There are 11 films with (100) faces to choose from. The aim is an ionisation energy of 5.98 eV, within 0.10 eV. Candidates are calculated one after the other with HSE06@PBE in GPAW 26.7.0. Before these calculations, the structures were relaxed with another method. That method was PBE.

The following table lists the band gap of the candidates. Each value is taken from earlier calculations.

<table>
<tr><th>candidate</th><th>crystal structure</th><th>film</th><th>band gap (eV)</th></tr>
<tr><td>Si3Pb2C5(100)</td><td>C2</td><td>15.0 Å</td><td>1.43</td></tr>
<tr><td>BaS2(100)</td><td>Cmmm</td><td>8.6 Å</td><td>1.93</td></tr>
<tr><td>ZrHfO4(100)</td><td>Pmmn</td><td>5.4 Å</td><td>4.41</td></tr>
<tr><td>Al2GaAsN2(100)</td><td>P2_1</td><td>5.2 Å</td><td>2.27</td></tr>
<tr><td>Zn3SO2(100)</td><td>Imm2</td><td>3.5 Å</td><td>4.07</td></tr>
<tr><td>AlGa2As2P(100)</td><td>Imm2</td><td>4.0 Å</td><td>2.57</td></tr>
<tr><td>ZnSnO3(100)</td><td>C2/m</td><td>10.4 Å</td><td>3.26</td></tr>
<tr><td>MgSiO3(100)</td><td>C2/m</td><td>15.6 Å</td><td>4.94</td></tr>
<tr><td>Na3HF2(100)</td><td>C2/m</td><td>10.0 Å</td><td>4.47</td></tr>
<tr><td>ZnAs(100)</td><td>Pbca</td><td>8.6 Å</td><td>1.34</td></tr>
<tr><td>GaInAsP(100)</td><td>Pmn2_1</td><td>6.2 Å</td><td>1.15</td></tr>
</table>

Earlier results for films with (100) faces show a pattern. Those with a larger band gap mostly have a higher ionisation energy. This guides our choice among them.

The search begins with MgSiO3(100), which gives 7.96 eV.

The value is too high. We therefore choose a crystal with a smaller band gap. That crystal is AlGa2As2P(100), with 2.57 eV. It gives 5.91 eV.

The value meets the target of 5.98 eV. The search ends with this crystal.